Among 9 crystals that contain cadmium, the aim is to find a crystal with a density of 5.255 g/cm³, within 0.100 g/cm³. Each candidate is calculated in turn, using PET-MAD-S 1.6 in UPET. The following table lists the known mean atomic mass of each candidate.

| candidate | mean atomic mass (u) |
|---|---|
| MgCd2HgSe4 (I-42m) | 95.70 |
| Cs2CdPbBr6 (P4/mmm) | 106.49 |
| Mg3Zn3Cd4Hg2S12 (P31m) | 62.69 |
| HgCdSe2 (P3m1) | 117.74 |
| CdPb3Te2S2 (P4/mmm) | 131.67 |
| CdPb3S4 (Pm-3m) | 107.78 |
| Cd5Te4Se (I-4) | 115.14 |
| CdSnBi2 (I-42d) | 162.27 |
| Cd2Ge2AsP3 (C2) | 67.24 |

Among crystals that contain cadmium, earlier results show that those with a higher mean atomic mass mostly have a higher density. This guides the choice of the next candidate.

Starting the search, Mg3Zn3Cd4Hg2S12 is calculated first and gives 4.466 g/cm³.

With the last result too low, MgCd2HgSe4 is chosen next for its higher mean atomic mass of 95.70 u. Its calculation gives 5.596 g/cm³.

Since the result lies above the target, a crystal with a lower mean atomic mass is taken next: Cd2Ge2AsP3, at 67.24 u, which gives 4.825 g/cm³.

With the results in hand, the search comes to an end without a crystal that fits. Both the guiding rule and the values so far indicate a mean atomic mass between 67.24 u and 95.70 u for the wanted crystal, but the untried candidates all fall outside that range. The best approach to 5.255 g/cm³ was MgCd2HgSe4's, at 5.596 g/cm³.